At which pressure does the lattice parameter a of KNb2BiO6 (P4/mmm) come to 3.9713 Å, within 0.0030 Å? I settle this with PBE calculations in GPAW 26.7.0. The protocol allows runs at 0, 2.5, 5 and 10 GPa and at no other settings.

I start at 0 GPa. The result is 4.0358 Å. The last run left the value too high. Given that pressure usually shortens the lattice parameters, the next setting should be 5 GPa. With it I get 4.0012 Å. The linear estimate from the last two runs is about 9.3 GPa. The closest setting is 10 GPa. It gives 3.9703 Å. This is close enough to 3.9713 Å, so no further run is needed.

I list the complete sequence of runs below, in the order in which I performed them.

| pressure (GPa) | a (Å) |
|---|---|
| 0 | 4.0358 |
| 5 | 4.0012 |
| 10 | 3.9703 |